**Workflow record: density of Na2PtH6 (Fm-3m) controlled by biaxial strain in the (001) plane**

This search looked for the biaxial strain in the (001) plane that brought the density of Na2PtH6 (Fm-3m) to 4.13 g/cm³, with a tolerance of 0.01 g/cm³, using rVV10 in Quantum ESPRESSO 7.5. The workflow allowed runs at 0, +1, +2 and +3 % and at no other settings.

At 0 %, the first run gave 4.28 g/cm³. Because stretching a crystal usually lowers its density, a result that was too high indicated which side to search next. The workflow ran +2 % and obtained 4.18 g/cm³. From the last two runs, a linear estimate placed the target near +3.0 %. The nearest available setting, +3 %, gave 4.13 g/cm³. This value was accepted as within the tolerance, which ended the search.